**Screening crystals of three elements by formation energy**

Target: a formation energy of -1.95 eV/atom, within 0.09 eV/atom. Candidates: 12 crystals of three elements. Each is calculated in turn with r2SCAN in VASP 6.6.1.

Candidates with their known mean atomic mass:

```
candidate  structure  mean atomic mass (u)
LaCoGe2         Cmcm                  85.8
Ta2PtO6     P4_2/mnm                  72.6
NbCrO4         I-4m2                  34.8
V12Al3Sn        Fm-3                  50.7
Ti4CN           Cmmm                  36.2
GaBN2          P-4m2                  27.1
Zr3HfN4         C2/m                  63.5
Ag2Hg4Pd3       Fmm2                 148.6
Al3Cu2Pt        Fmm2                  67.2
GaAuPd2     P4_2/mmc                 119.9
ScNiO3          R-3c                  30.3
Ga4Sb3As       P-43m                  89.9
```

Earlier results for crystals of three elements show that those with a higher mean atomic mass mostly have a higher formation energy. This guides the choice of candidate.

First: NbCrO4. Result: -2.68 eV/atom.

Below the target. Zr3HfN4 has a higher mean atomic mass, 63.5 u, and gives -2.00 eV/atom.

A match. Search finished after two runs.